Among 11 crystals of space group C2/m, a crystal with an electronic permittivity of 9.6 within 0.2 is sought. The electronic permittivity is calculated for one candidate at a time, with PBEsol in VASP. The table below lists the minimum direct gap of each candidate, taken from earlier calculations.

| candidate | minimum direct gap (eV) |
|---|---|
| Ba2Nb2O7 | 4.38 |
| Y2ScInN4 | 1.37 |
| Hf2In2O7 | 2.62 |
| Ba2LaNbO6 | 3.25 |
| ZnGeO3 | 1.58 |
| YScInN3 | 1.48 |
| Sc2Ti2O7 | 3.81 |
| AlGa2Cu3O6 | 1.33 |
| V2Zn2O7 | 2.11 |
| Lu2ScAlO6 | 3.81 |
| TiSi3O8 | 1.71 |

The choice is guided by earlier results for crystals of space group C2/m, in which a larger minimum direct gap mostly came with a lower electronic permittivity. The search starts with ZnGeO3, which gives 4.4. With the result too low, Y2ScInN4 is calculated next, as its minimum direct gap of 1.37 eV is smaller. The value obtained is 9.5. This crystal is therefore the one sought, and the search ends after two runs.